Which of 10 crystals that contain aluminium has a transverse speed of sound of 3.97 km/s, within 0.07 km/s? The transverse speed of sound is calculated with optB88-vdW in CP2K, one candidate at a time. Already available for all candidates is the mean atomic mass:

```
candidate,mean atomic mass (u)
Al4As3P (P-43m),45
AlGaSbP (Pmm2),62
AlSb (zinc blende),74
AlInSbAs (P3m1),85
AlAg3 (Cu3Au type),88
Al3BAs2P2 (P3m1),38
Al3GaSb3P (R3m),68
AlN (zinc blende),20
InAlN2 (P3m1),42
AlRu (CsCl type),64
```

Previous results show that, for crystals that contain aluminium, the mean atomic masses and transverse speeds of sound mostly move in opposite directions: a higher mean atomic mass goes with a lower transverse speed of sound. The choice was made accordingly.

First run, Al4As3P: transverse speed of sound 3.64 km/s.

Since the result is too low, InAlN2 follows, its mean atomic mass being lower at 42 u. It gives 3.78 km/s.

To raise the value, Al3BAs2P2 is calculated (mean atomic mass 38 u, lower): 3.98 km/s.

This matches the target within the tolerance, and the search ends with this crystal.